Task: find the pressure at which VCoSe4 (Cmmm) has a lattice parameter a of 7.70 Å, give or take 0.01 Å. Each run uses LDA in VASP. The available settings are 0, 2.5, 5, 7.5 and 10 GPa. No others can be run.

Run one, at 0 GPa, returns 7.84 Å. The current value is too high. It is known that pressure usually shortens the lattice parameters. This points towards 2.5 GPa, which gives 7.79 Å.

Fit a straight line to the last two points. It meets the target at about 7.0 GPa. So the next run is at 7.5 GPa, the nearest setting, and gives 7.70 Å. The target is met, so the search finishes.